**The effective hole mass of crystals that contain indium and the choice of one crystal to match a target**

Using rVV10 in the unnamed code, we calculated the effective hole mass of one candidate at a time, looking among 9 crystals that contain indium for a value of 0.83 mₑ within 0.02 mₑ.

From earlier calculations, the band gap was available for all candidates, as shown here.

```
candidate,structure,band gap (eV)
InBiS3,R3m,0.963
Ga3InS4,P3m1,0.788
In2ICl,Amm2,1.029
InSbS,C2/m,0.543
InB2N3,Fmm2,2.086
AlGa2In3Se3S3,Cm,0.370
ScInTe3,Cmc2_1,0.296
InBiSe3,R3m,0.578
In2SiS3,P-1,1.433
```

Among crystals that contain indium, earlier results showed that the effective hole mass was mostly larger where the band gap was larger. The search followed this trend. A first run was made for InBiSe3, giving 0.39 mₑ. Since the value was below the target, the search moved to a larger band gap with In2SiS3, at 1.433 eV, which gave 0.55 mₑ. The last value fell short of the target, so InB2N3, with its larger band gap of 2.086 eV, was calculated next, giving 1.13 mₑ. The search was closed after three runs. Based on what had been computed and on the rule that steered the choice of candidates, a band gap between 1.433 eV and 2.086 eV was expected for the wanted crystal. No untried candidate fell between those bounds. The result nearest to the goal was 0.55 mₑ, obtained for In2SiS3.